At what pressure is the lattice parameter c of CdS (wurtzite) 6.654 Å, to within 0.006 Å? We find out with PBEsol calculations in Quantum ESPRESSO. Runs are possible only at 0, 1, 2 and 4 GPa.

The first run, at 0 GPa, gives 6.721 Å. With the value too high, the search turns to 2 GPa, because pressure usually shortens the lattice parameters. The run gives 6.655 Å. The value falls within the tolerance. No further run is needed.